The lattice parameter a of Ge2BiSb3Te8 (Cm) was to be brought to 26.41 Å, within 0.05 Å, by choosing the pressure. Each run used PBE in GPAW 26.7.0. Runs were possible only at 0, 1.5, 3 and 4.5 GPa.

A first calculation at 0 GPa returned 26.89 Å. The value so far was too high. Since pressure usually shortens the lattice parameters, the next run used 3 GPa, which gave 26.16 Å. From a straight line through the last two points, the target lay at about 2.0 GPa. A run at the nearest available setting, 1.5 GPa, returned 26.42 Å. This was close enough to 26.41 Å to end the search. In total it took three runs.